We determine the biaxial strain in the (0001) plane at which the static permittivity of ZrMo2O8 (P-3m1) reaches 12.30 to within 0.10, using PBE+D3(BJ) calculations performed with VASP. Calculations could be carried out only at -1.5, -0.75, 0, +0.75 and +1.5 %.

We begin at -1.5 %, which gives 11.49. A result that is too low at the outermost setting leaves only one direction open. The subsequent run therefore used -0.75 %, for which the value was 11.87. A straight line through the last two runs reaches the target at approximately +0.10 %. The nearest available setting, 0 %, gives 12.33. This falls within the tolerance, and the search is accordingly concluded.

The table below lists each of the runs discussed, in the order of execution.

| strain (%) | static relative permittivity |
|---|---|
| -1.5 | 11.49 |
| -0.75 | 11.87 |
| 0 | 12.33 |